# Finding the biaxial strain in the (001) plane that gives FeCuTeO (P4/nmm) a target density

This workflow looks for the biaxial strain in the (001) plane that brings the density of FeCuTeO (P4/nmm) to 5.97 g/cm³, with a tolerance of 0.02 g/cm³. The calculations use rev-vdW-DF2 in VASP 6.6.1. Runs are available only at the following settings: -1.2, 0, +1.2 and +2.4 %.

The search starts at 0 %, where the result is 6.08 g/cm³. The next setting follows from the fact that stretching a crystal usually lowers its density. Since the value so far is too high, the run is made at +1.2 %, and the result is 5.97 g/cm³. This value matches 5.97 g/cm³ within the tolerance, which ends the search.